Band gap among crystals of space group Amm2

Which of 13 crystals of space group Amm2 has a band gap of 5.33 eV, within 0.20 eV? The band gap is calculated with HSE06 in VASP, one candidate at a time.

Earlier calculations give the volume per atom for each candidate. The values are listed below.

| candidate | volume per atom (Å³) |
|---|---|
| Li8SnPbO8 | 10.67 |
| ZnCd3TeSe2S | 28.05 |
| NbTlF8 | 13.97 |
| ZnIn2SnP4 | 24.21 |
| Ba3SnO4 | 20.15 |
| Li8TiSnO8 | 10.17 |
| Li8SiSnO8 | 9.71 |
| Zn4AlGaAg2Se8 | 23.98 |
| Mg2ScCuS4 | 22.14 |
| Li8ZrSnO8 | 10.53 |
| CdCu2SnSe2S2 | 23.10 |
| Na4P3C4N | 22.20 |
| Mg3ZnTeSe2S | 26.18 |

Among crystals of space group Amm2, those with a larger volume per atom mostly have a smaller band gap. We use this trend to choose the next candidate.

We start with Zn4AlGaAg2Se8, which gives 1.97 eV. Below target. We move to a smaller volume per atom and calculate Li8TiSnO8, at 10.17 Å³. This gives 5.29 eV. This crystal meets the target. No further candidates are needed.